Determination of the pressure at which TiCu (P4/nmm) attains a prescribed lattice parameter c

This problem asks for the pressure that brings the lattice parameter c of TiCu (P4/nmm) to 5.86 Å, within 0.01 Å. Each run is a PBE calculation in SIESTA 5.4.2. Calculations can be carried out only at the following settings: 0, 4, 8 and 16 GPa.

The first run, at 0 GPa, gives 5.97 Å. With the value too high, the choice of the next setting follows from physics: pressure usually shortens the lattice parameters. The run at 4 GPa gives 5.90 Å. A straight line through the last two runs reaches the target at about 6.3 GPa. The nearest available setting is 8 GPa, which gives 5.86 Å. This lies within the tolerance of the target value, and no further runs are needed.